Using VASP with PBE, we locate the biaxial strain in the (110) plane at which Si (diamond) reaches a volume per atom of 20.679 Å³ to within 0.050 Å³. The available settings are limited to -1.5, -0.75, 0, +0.75 and +1.5 %.

The search begins at 0 %, which gives 20.438 Å³. We know that stretching a crystal usually gives it more volume. As the present value is too low, the search continues with +1.5 % and obtains 20.915 Å³. The last two runs define a straight line that meets the target at about +0.76 %. We therefore calculate at +0.75 %, the nearest option, which gives 20.674 Å³. The search therefore ends after three runs, since the result falls within the tolerance.